## Matching a required net spin moment per atom within films that contain selenium

Which of 8 films that contain selenium has a net spin moment per atom of 0.29 μB within 0.03 μB? Candidates are calculated one at a time with LDA in SIESTA. The crystal structures were relaxed beforehand with a different method, PBEsol. For each candidate, density of states near the Fermi level is already available from earlier calculations:

| candidate | crystal structure | film | DOS within 0.2 eV of the Fermi level (states/eV per atom) |
|---|---|---|---|
| Fe3Se2S(10-10) | – | 10 Å, S at the surface | 1.3 |
| Ba2TiMnSe6(10-10) | P-3m1 | 18.0 Å | 0.3 |
| MnSe2(001) | Pa-3 | 8.7 Å | 0.7 |
| FeSe(10-10) | – | 10 Å, Se at the surface | 1.2 |
| Cr3Se4(001) | C2/m | 11.2 Å | 0.5 |
| Fe3Te4Se2(010) | – | 9 Å, Se at the surface | 0.9 |
| Fe3TeSe2(10-10) | – | 10 Å, Te at the surface | 1.2 |
| Ba2CoAg2Se2O2(100) | I4/mmm | 6.0 Å | 0.4 |

Within films that contain selenium, earlier results link a higher density of states near the Fermi level to a larger net spin moment per atom in most cases. The selection relies on this.

First run: Cr3Se4(001), giving 1.36 μB. Since the value exceeds the target, Ba2TiMnSe6(10-10) is chosen next for its lower density of states near the Fermi level of 0.3 states/eV per atom. Result: 0.28 μB. This crystal satisfies the requirement, so no further candidates are checked. Total: two runs.